**Mean nearest-neighbour distance of AlInAsP (Pmm2) as a function of biaxial strain in the (001) plane**

Task: find the biaxial strain in the (001) plane at which the mean nearest-neighbour distance of AlInAsP (Pmm2) reaches 2.4361 Å, within 0.0008 Å. Calculations with r2SCAN+D4 in VASP. Runs are available only at -1.5, -1, -0.5 and 0 %.

Start at 0 %. Result: 2.4467 Å. Value so far is too high. Since stretching a crystal usually moves its atoms apart, the next setting is −0.5 %, which gives 2.4425 Å.

Still short of the target. Further on at −1.5 % gives 2.4342 Å. Bracketed by −1.5 % and −0.5 %. Run at −1 %, in between: 2.4383 Å. Neither −1.5 % nor −1 % gives a value within tolerance, although the target of 2.4361 Å lies between the two results and no setting exists between them. −1.5 % is nearer, at 2.4342 Å. Interpolated setting for the target: about −1.27 %.

Run list, in order of execution:

\begin{tabular}{lr}
\hline
strain (\%) & mean nearest-neighbour distance (Å) \\
\hline
0 & 2.4467 \\
-0.5 & 2.4425 \\
-1.5 & 2.4342 \\
-1 & 2.4383 \\
\hline
\end{tabular}